This entry finds the share of Pb replaced by Sn at which the Debye temperature of PbTe (rock salt) reaches 203.7 K, within 2.0 K. Calculations with PBEsol in VASP supply each value. Runs are possible at 0, 25, 50, 75 and 100 % only.

The search begins at 75 %, which yields 215.4 K.

Too high so far. Since one run cannot show the direction, the search tries 50 % next, which gives 204.5 K. This lies within the tolerance, so the search stops here.